Mo3SeS5 (Cm): setting the maximum gap near the Fermi level by way of the share of S replaced by Cl

We want the share of S replaced by Cl at which Mo3SeS5 (Cm) has a maximum gap near the Fermi level of 0.65 eV, give or take 0.01 eV. To find it we run PBE+D3(BJ) calculations with VASP 6.6.1. Now, runs can be done at 0, 6.67, 10 and 20 %, but not at any other setting.

Our opening run at 6.67 % yields 0.68 eV. That is too high, and from a single run we can't tell which way to move, so the second run goes at 0 %. It gives 0.75 eV. Drawing a straight line through the last two points puts the target near 9.5 %, so we go to 10 %, the closest available setting, and get 0.66 eV. That result is within the tolerance, and the search ends.